The pressure at which the lattice parameter a of Si2N2O (Cmc2_1) equals 8.8859 Å, to within 0.0200 Å, is found by calculations in UPET with PET-OMat-S. Only the following settings are available for calculation: 0, 1.5, 3 and 6 GPa.

The first run, at 0 GPa, gives 8.9728 Å. The value so far is too high. Since pressure usually shortens the lattice parameters, the next run uses 1.5 GPa. It gives 8.9473 Å.

The linear estimate from the last two runs is about 5.1 GPa. The next run is at the nearest setting, 6 GPa, and gives 8.8359 Å. A line through the last two points meets the target at about 4.0 GPa. The run at 3 GPa, the nearest setting, yields 8.9162 Å. No setting meets the tolerance. The target 8.8859 Å lies between the results for 3 GPa and 6 GPa, which are neighbours, but neither result is close enough. The closest is 3 GPa, with 8.9162 Å. A straight line between the two results reaches the target at about 4.1 GPa.